# Looking through crystals of space group C2 for a given density of states near the Fermi level

The question is which of 9 crystals of space group C2 has a density of states near the Fermi level of 0.476 states/eV per atom, within 0.010 states/eV per atom. We calculate the density of states near the Fermi level with PBE in SIESTA, one candidate at a time.

Each candidate's mean nearest-neighbour distance is already known from earlier calculations, and the table shows them.

```
candidate   mean nearest-neighbour distance (Å)
TaAlAs                                    2.654
CuAuSi4Sn4                                2.576
Si3Ge                                     2.385
Si3Sn                                     2.446
Cd4CuAuSn4                                2.775
Ti2SiGe3                                  2.628
TaGaAs                                    2.648
CuAuSn4Pb4                                2.883
Si3C                                      1.946
```

The choice is guided by earlier results for crystals of space group C2, in which a larger mean nearest-neighbour distance mostly came with a higher density of states near the Fermi level.

We start with Si3Ge, and its density of states near the Fermi level comes out at 0.097 states/eV per atom. Too low. We go to a larger mean nearest-neighbour distance and take CuAuSn4Pb4, whose mean nearest-neighbour distance is 2.883 Å. That gives 0.481 states/eV per atom. This result falls within the tolerance, which makes this crystal the one being looked for.